Search over thickness of a film with (001) faces for a chosen mean nearest-neighbour distance of LiF (rock salt)

This section searches for the thickness of a film with (001) faces at which LiF (rock salt) has a mean nearest-neighbour distance of 1.989 Å, within 0.001 Å. The runs use PBEsol in VASP. Results are available for 4, 10, 16 and 22 Å, and nowhere in between.

The search opens with a run at 16 Å, which gives 1.994 Å. Too high so far. A single point cannot tell which way the value moves, so another run is made at 10 Å, giving 1.989 Å. With the target of 1.989 Å met within the tolerance, the search ends.